# Identifying a crystal with a target formation energy among crystals of space group R3

Which of 10 crystals of space group R3 has a formation energy of −2.748 eV/atom, within 0.100 eV/atom? We calculated the formation energy with vdW-DF-cx in SIESTA, one candidate at a time. Earlier calculations provide the volume per atom for all candidates, as summarised below.

```
candidate  volume per atom (Å³)
Li2HfWO6                  10.77
GaIn3S6                   21.59
LaYScAlO6                 12.40
Ag3SBr                    21.95
GaAsP2S6                  22.00
Co4SiGe3                  11.83
TiAl3O6                    9.20
LaSc2AlO6                 11.49
GaAsP2Se6                 24.95
Sc2GaInS6                 20.74
```

Earlier results for crystals of space group R3 show that those with a larger volume per atom mostly have a higher formation energy. This trend was used to guide the choice among the candidates.

The first candidate, GaIn3S6, gives a formation energy of −0.682 eV/atom.

As the result exceeds the target, we turned to a crystal with a smaller volume per atom, namely Co4SiGe3 (11.83 Å³), which yields −0.309 eV/atom.

The result for Co4SiGe3 runs counter to the rule of thumb, and the volume per atom therefore cannot be the only consideration. To lower the result, we selected a crystal with a smaller volume per atom: Li2HfWO6, at 10.77 Å³. Its calculation yields −2.784 eV/atom.

This crystal thus satisfies the target of −2.748 eV/atom within the tolerance and is the one sought.